Using PBEsol in the unnamed code, we look for the strain along [010] under uniaxial stress that brings the volume per atom of Fe4Co3Pt (Cmmm) to 11.73 Å³, within 0.01 Å³. What we have to work with is a fixed set of settings, namely -2, -1, 0, +1 and +2 %.

First we try 0 %. That gives 11.66 Å³. The value so far is too low, and since stretching a crystal usually gives it more volume, the next setting to try is +1 %, which gives 11.69 Å³. A straight line through the last two runs reaches the target at about +2.3 %. The nearest setting we can use is +2 %, and it gives 11.73 Å³. So we have hit the target of 11.73 Å³ within the tolerance, and it took three runs in total.